## Matching the density of Si2GeN4 (P2_1/m) to a target by changing the biaxial strain in the (001) plane

At which biaxial strain in the (001) plane does the density of Si2GeN4 (P2_1/m) reach 3.742 g/cm³, within 0.007 g/cm³? We answer this with GFN1-xTB calculations in tblite 0.8.0. The choice of setting is limited to -1.6, -0.8, 0, +0.8 and +1.6 %.

The first run, at 0 %, gives 3.705 g/cm³. The value so far is too low. Since stretching a crystal usually lowers its density, the next setting is -0.8 %. It gives 3.741 g/cm³. This is within the tolerance, so the search ends.